The task is to find the strain along [100] under uniaxial stress at which the transverse strain of Pd5PtSiGe2 (Pm) reaches -0.5 %, within 0.1 %. We answer it with PET-OMat-S calculations in UPET. Here the available settings are -2, -1, +1 and +2 %, and results exist for no others.

We begin at -1 % and obtain 0.5 %. The result up to now is too high. It is known that a crystal that is stretched in one direction usually shrinks across it, so the setting should be changed in that sense, and we therefore try +2 %, obtaining -0.9 %. On a straight line through the last two points, the target lies at about +1.1 %. The closest setting we can use is +1 %, and there the result is -0.5 %. The result agrees with -0.5 % to within the tolerance, and no further runs are needed.